# Finding the biaxial strain in the (001) plane that gives KTaO3 (cubic perovskite) a target density

The target here is a density of 7.295 g/cm³ for KTaO3 (cubic perovskite), accepted within 0.020 g/cm³. Runs at different values of the biaxial strain in the (001) plane are calculated with PBEsol in VASP until one meets it. Only the settings -3.6, -2.4, -1.2 and 0 % can be computed.

At -3.6 %, the first calculation gives 7.439 g/cm³. The next setting follows from the fact that stretching a crystal usually lowers its density. Since the value so far is too high, the run is made at -1.2 %, and the result is 7.147 g/cm³. From the last two runs, a linear estimate puts the target at about -2.4 %. The run is made at -2.4 %, the nearest available setting, and gives 7.291 g/cm³. The search is complete after three runs, because this value is within the tolerance.